The aim is to find the share of As replaced by P at which Al2SbAs (R3m) has a lattice parameter b of 4.163 Å, to within 0.006 Å. The runs use PET-OMat-S in UPET 0.3.1. The settings available for the runs are 0, 33.3, 66.7 and 100 %, and no others.

We start at 33.3 % and get 4.203 Å.

That is too high. One run does not show which way to go, so a second run follows at 0 %. It gives 4.232 Å.

Following a straight line through the two latest results, the target should lie near 79 %. The run at 66.7 %, the nearest setting, gives 4.174 Å.

The last step went the right way but not far enough, so we go further, to 100 %. It gives 4.145 Å.

The target of 4.163 Å lies between the results for 66.7 % and 100 %, which are neighbouring settings, but neither result is within the tolerance. The closest is 66.7 %, with 4.174 Å. A straight line between the two results reaches the target at about 79 %.